**Pressure as a route to a target density in CaMg2Sb2 (P-3m1)**

The question is at which pressure the density of CaMg2Sb2 (P-3m1) reaches 4.133 g/cm³, within 0.020 g/cm³. Calculations with PET-OMAD-S in UPET 0.3.1 answer it. Calculations are available only at 0, 1, 2 and 3 GPa, so the answer must be chosen from these settings.

The search begins at 0 GPa with a value of 3.985 g/cm³.

Because pressure raises the density, a value that is too low calls for a move to 1 GPa. That setting gives 4.081 g/cm³.

From a linear estimate based on the last two runs, the target should lie near 1.5 GPa. The run at 2 GPa, the nearest available setting, gives 4.170 g/cm³.

Between the neighbouring settings 1 GPa and 2 GPa the result crosses 4.133 g/cm³, but no available setting lands within the tolerance. The closest is 2 GPa, at 4.170 g/cm³. A linear estimate puts the crossing at about 1.6 GPa.